Calculations with B3LYP in VASP 6.6.1 are used to find the biaxial strain in the (0001) plane at which Sc2Ge2Te5 (P-3m1) has a band gap of 1.520 eV, within 0.020 eV. Before these calculations, all structures had been relaxed with rVV10. Only the settings -3, -2, -1 and 0 % are supported for runs.

The search starts at 0 %, where the result is 1.612 eV. With the first run at an end of the range and its value too high, only one direction is left to explore. The workflow continues with −2 %: 1.398 eV. Drawing a straight line through the last two results puts the target near −0.9 %. The next run uses −1 % and gives 1.525 eV. The result matches the target 1.520 eV within the tolerance, so no further runs are needed.